Which of 11 crystals of space group Pm has a minimum optical phonon frequency of 73 cm⁻¹, within 1 cm⁻¹? The minimum optical phonon frequency is calculated for one candidate at a time, with Stillinger-Weber in LAMMPS 22 Jul 2025. For each candidate, the mean nearest-neighbour distance had already been calculated. These values are collected in the table below.

```
candidate    mean nearest-neighbour distance (Å)
Cd3HgTe2Se2                                 2.67
Zn6Te3Se2S                                  2.48
Cd6Te3Se2S                                  2.64
Zn3HgSe4                                    2.47
Zn5CdHg2Te8                                 2.67
Zn5HgTe6                                    2.65
Zn3HgTe2Se2                                 2.54
Cd3HgTe3S                                   2.67
CdHg3Te2Se2                                 2.67
Zn5CdHg2Se8                                 2.48
Zn3HgS4                                     2.36
```

A trend known from earlier results for crystals of space group Pm was used: a larger mean nearest-neighbour distance mostly goes with a lower minimum optical phonon frequency.

Cd3HgTe3S is calculated first. A minimum optical phonon frequency of 53 cm⁻¹ is obtained.

A crystal with a smaller mean nearest-neighbour distance is required, as the last value is too low. Zn6Te3Se2S, whose mean nearest-neighbour distance is 2.48 Å, yields 62 cm⁻¹.

The last value lies below the target. Moving to a smaller mean nearest-neighbour distance, Zn3HgS4 (2.36 Å) is calculated, and 73 cm⁻¹ is obtained.

The target of 73 cm⁻¹ is matched within the tolerance by this crystal, and the search was closed after three runs.